Tuning the density of Pd (fcc) by share of Pd replaced by Ru

This entry tracks a search for the share of Pd replaced by Ru that brings the density of Pd (fcc) to 12.409 g/cm³, within 0.020 g/cm³, using PET-OMAD-S calculations in UPET. Bear in mind that we can only look at 0, 25, 50, 75 and 100 %, since those are the settings for which runs can be done here.

At 100 %, the starting point, the result is 12.551 g/cm³. The first run sat at one end of the available settings and its value came out too high. That leaves only the settings on one side, so the next run uses 50 %, which gives 12.396 g/cm³. With 12.396 g/cm³ at 50 %, the target of 12.409 g/cm³ is met. In total the search used two runs. An interpolation between the runs puts the point where the value equals 12.409 g/cm³ at about 54.2 %.